Pressure as a control on the density of HfSnSe4 (P-3m1)

Using PBE+D3(BJ) in GPAW, we look for the pressure that brings the density of HfSnSe4 (P-3m1) to 7.1 g/cm³, within 0.1 g/cm³. We treat the settings as a discrete list: 0, 1.5, 3 and 6 GPa. A run at any value outside this list is not possible.

We begin at 6 GPa, which gives 7.7 g/cm³. The last value is too high, and pressure raises the density. So we step to 1.5 GPa, where the calculation returns 7.1 g/cm³. We are now within the tolerance, so no further run is needed. The search takes two runs in total.